We have 14 crystals that contain antimony and want the one with a density of 4.57 g/cm³, allowing 0.10 g/cm³. The density is calculated with PET-OMAD-S in UPET 0.3.1 for one candidate at a time. Each candidate comes with a known mean atomic mass, shown in this table.

```
candidate	structure	mean atomic mass (u)
Al2In3SbP4	Cm	64.41
Mg2Ge2SbAs2P	C2	62.06
Al4SbP3	R3m	40.33
GaAlSb2	R3m	85.06
Sr2CaSbN	P4/mmm	70.22
B4Sb2AsP	Cm	49.08
AlGa2SbAs2	I-4m2	73.01
Mg4Ag4Bi3Sb	P-43m	106.45
SnSb	Pmna	120.23
Al2Ga2In4Sb3As5	Cm	87.04
AlGa2In2Sb5	Imm2	100.49
Al8Sb3As4N	P3m1	55.93
Mg4Ag4BiSb3	P-43m	91.91
ZnAgSb	half-Heusler	98.34
```

We pick candidates with one trend in mind. In earlier results for crystals that contain antimony, a higher mean atomic mass mostly came with a higher density.

We start with Al2In3SbP4. Its density is 4.30 g/cm³. We need a higher result, which points to a higher mean atomic mass. Sr2CaSbN, with 70.22 u, gives 4.59 g/cm³. We are within the tolerance now, so the search stops here with this crystal after two runs.